**A target minimum direct gap for Y2GaInO6 (P-6m2) and the pressure that yields it**

We vary the pressure for Y2GaInO6 (P-6m2). The goal is a minimum direct gap of 4.307 eV, within 0.030 eV. The calculations use HSE06@PBE in GPAW 26.7.0. The structures used here come from an earlier relaxation with PBEsol. The runs are limited to 0, 4, 8, 12 and 16 GPa.

We begin with 0 GPa. This gives 4.242 eV. The first run was made at an extreme setting. Its result was too low. That leaves only the settings on one side. The next choice is 4 GPa, which gives 4.404 eV. The search ends without a match. The results for 0 GPa and 4 GPa lie on either side of 4.307 eV. Both miss the tolerance. We report 0 GPa, with 4.242 eV, as the closest. Between the two results, a straight line reaches 4.307 eV at about 1.6 GPa.